The task is to find, among 11 crystals of three elements, one whose Debye temperature equals 601.3 K to within 10.0 K. Candidates are calculated one after another with PBE, using VASP 6.6.1.

The following table gives the mean nearest-neighbour distance for every candidate, taken from earlier calculations.

| candidate | mean nearest-neighbour distance (Å) |
|---|---|
| YSc4N5 (I4/m) | 2.2344 |
| Al4SbAs3 (R3m) | 2.5046 |
| SrInN (P4_2/mmc) | 2.3899 |
| ZrTaSi2 (Pmmm) | 2.6686 |
| Ga2TlP3 (I-4m2) | 2.4363 |
| NiCuTe2 (P-3m1) | 2.6804 |
| BaZn2B2 (I4/mmm) | 2.4297 |
| Na4ICl3 (Pm-3m) | 2.9755 |
| NiCu2Pt (C2/m) | 2.5626 |
| W2MoO9 (Cmmm) | 1.9146 |
| ScInN2 (P4/mmm) | 2.3014 |

In crystals of three elements, as earlier calculations show, a larger mean nearest-neighbour distance mostly coincides with a lower Debye temperature. The search takes this tendency as its guide.

1. The first candidate is ZrTaSi2, whose Debye temperature comes out as 372.3 K.
2. With the value below the target, ScInN2 is chosen for its smaller mean nearest-neighbour distance of 2.3014 Å. Its result is 600.2 K.

The search is complete: ScInN2 gives 600.2 K, close enough to 601.3 K. In total, two runs were needed.